### Finding a crystal with a chosen minimum direct gap among crystals that contain indium

The task is to pick, from 9 crystals that contain indium, a crystal whose minimum direct gap is 0.841 eV, give or take 0.050 eV. Each candidate is calculated in turn with LDA, using SIESTA. The table below lists the mean nearest-neighbour distance of each candidate, known from earlier calculations.

| candidate | structure | mean nearest-neighbour distance (Å) |
|---|---|---|
| GaIn6P7 | R3 | 2.470 |
| GaIn3O6 | R3 | 2.038 |
| InSbS3 | R3m | 2.635 |
| In2SeS | P3m1 | 2.582 |
| Al2GaIn3Sb6 | Cm | 2.685 |
| ScAlIn2N4 | R3m | 2.197 |
| Al2GaInN4 | P2/m | 2.074 |
| InS | Pnnm | 2.523 |
| ScIn3N4 | Pm-3m | 2.292 |

When we choose among the candidates, a pattern from earlier results helps. In crystals that contain indium, those with a larger mean nearest-neighbour distance mostly have a smaller minimum direct gap. First we take InSbS3, for which the minimum direct gap is 0.666 eV. Since the value is too low, a crystal with a smaller mean nearest-neighbour distance is chosen next. This is In2SeS, with 2.582 Å, and it gives 0.369 eV. Against our expectation, In2SeS lands further from the target. This reminds us that the mean nearest-neighbour distance is not the whole story. We carry on with the search. Since the value is too low, a crystal with a smaller mean nearest-neighbour distance is chosen next. This is ScIn3N4, with 2.292 Å, and it gives 0.875 eV. This falls within the tolerance, so the search is complete after three runs, and this crystal is our answer.